Aim of these runs: find the biaxial strain in the (010) plane at which the mean nearest-neighbour distance of Ga3InSb2As2 (Amm2) comes to 2.6100 Å within 0.0020 Å. Method: PBE, program: VASP. The settings available to me are 0, +1.5, +3 and +4.5 %, and no others.

I start at 0 %, which gives 2.5947 Å.

The last result is too low, and stretching a crystal usually moves its atoms apart. I therefore chose +1.5 % as the next setting. Result: 2.6099 Å. That is inside the tolerance, and I need no further runs.